### Tuning the volume per atom of GaIn2P3 (P3m1) by biaxial strain in the (0001) plane

Target: a volume per atom of 23.961 Å³ for GaIn2P3 (P3m1), within 0.030 Å³. Calculations with PBEsol in VASP search over biaxial strain in the (0001) plane. Available settings for runs: 0, +0.5, +1 and +1.5 %, and none in between.

The first run, at 0 %, gives 23.607 Å³.

The value so far is too low. Since stretching a crystal usually gives it more volume, the next run uses +0.5 %, which gives 23.778 Å³.

A straight line through the last two runs reaches the target at about +1.04 %. The nearest available setting, +1 %, gives 23.949 Å³.

The run at +1 % lands within tolerance: 23.949 Å³. Total: three runs.